We search 12 crystals of space group Pnma that contain silicon for a shear modulus of 16 GPa, within 4 GPa, calculating one candidate after another with PBEsol as implemented in Quantum ESPRESSO 7.5. For reference, the following table lists the mean nearest-neighbour distance of each candidate, taken from earlier calculations.

```
candidate	mean nearest-neighbour distance (Å)
HfPdSi	2.554
TiSi	2.467
ZrSi	2.587
Ca2Si	2.997
PdSi	2.431
TiPtSi	2.461
ZrPdSi	2.559
Sr2Si	3.163
Ba2Si	3.274
LaSi	2.801
TiPdSi	2.470
HfPtSi	2.554
```

Looking at earlier results for crystals of space group Pnma that contain silicon, a larger mean nearest-neighbour distance usually comes with a lower shear modulus. The search makes use of this.

Our first calculation, for PdSi, yields 66 GPa. The last result is too high, which points to a crystal with a larger mean nearest-neighbour distance. For LaSi, with 2.801 Å, we get 42 GPa. A linear estimate from the last two results points to a mean nearest-neighbour distance near 3.202 Å. The nearest remaining candidate is Sr2Si, at 3.163 Å, which yields 18 GPa. It therefore matches the target of 16 GPa, and the search is complete.